Calculations with PBE in VASP 6.6.1 were used to determine the pressure at which Ta5Al2C3 (R-3m) attains a volume per atom of 13.608 Å³, within 0.040 Å³. Within this study, runs can be made at 0, 4, 8 and 16 GPa and at no other setting.

Our initial setting of 0 GPa gives 13.831 Å³.

At this stage the result was too high. It is known that pressure lowers the volume per atom, so 4 GPa was chosen next, giving 13.583 Å³.

With 13.583 Å³ at 4 GPa, the search ends after two runs.

A value of exactly 13.608 Å³ corresponds, by interpolation, to roughly 3.60 GPa.